Matching a specified band gap among crystals of space group P2_1/m

Target: band gap of 2.9 eV, tolerance 0.2 eV. Candidates: 9 crystals of space group P2_1/m. Method: PBE. Program: ABINIT. Calculations are made one candidate at a time. Known values of mean atomic mass for all candidates:

| candidate | mean atomic mass (u) |
|---|---|
| BaSb2 | 127 |
| Li4H3ClO3 | 10 |
| CoNi2PtSi4 | 60 |
| Si2GeN4 | 26 |
| HfGe2N4 | 54 |
| ScGaInN3 | 45 |
| Li4H3BrO3 | 14 |
| Li4H3IO3 | 19 |
| Ge2SiN4 | 33 |

For crystals of space group P2_1/m, earlier results indicate that mean atomic mass and band gap mostly move in opposite directions: a higher mean atomic mass goes with a smaller band gap. This relation is used to select candidates.

1. For ScGaInN3, the first crystal calculated, the band gap comes out as 1.4 eV.
2. The value is too low. Li4H3BrO3, with its lower mean atomic mass of 14 u, is calculated next and yields 4.6 eV.
3. Assuming a linear relation between the last two points gives 30 u. The remaining candidate closest to this in mean atomic mass is Ge2SiN4 (33 u). Its value is 2.5 eV.
4. Linear estimate: target at mean atomic mass ≈ 29 u. Nearest remaining candidate: Si2GeN4, mean atomic mass 26 u. Result: 3.5 eV.

The search ends here without a candidate. According to the rule that guided it and the values computed so far, the wanted crystal would have a mean atomic mass from 26 u to 33 u, and none of the candidates not yet computed lies in that interval. Of the crystals computed, Ge2SiN4 came closest, at 2.5 eV.